Finding the pressure at which ScInGe2Te5 (P3m1) reaches a target mean nearest-neighbour distance

We look for the pressure that brings the mean nearest-neighbour distance of ScInGe2Te5 (P3m1) to 2.857 Å (tolerance 0.002 Å), using rev-vdW-DF2 in Quantum ESPRESSO 7.5. Runs are possible only at 0, 1, 2 and 4 GPa.

The first run, at 0 GPa, gives 2.870 Å. Because pressure usually brings the atoms closer together, a value that is too high calls for a step toward 1 GPa. That run yields 2.858 Å. The result is close enough to the target of 2.857 Å. The search stops here.